The aim is to find the strain along [010] under uniaxial stress at which ZrHfO4 (Pc) has a volume per atom of 10.90 Å³ within 0.01 Å³, using LDA calculations in SIESTA. Runs are available only at -2, -1, 0, +1 and +2 %.

A first calculation at 0 % yields 10.85 Å³.

The current value is too low, and stretching a crystal usually gives it more volume. This points to +2 % as the next setting. It gives 10.95 Å³.

From the last two runs, a straight line places the target at roughly +1.0 %, so the nearest available setting, +1 %, is run next and gives 10.90 Å³.

The search is complete after three runs, since this value is within the tolerance.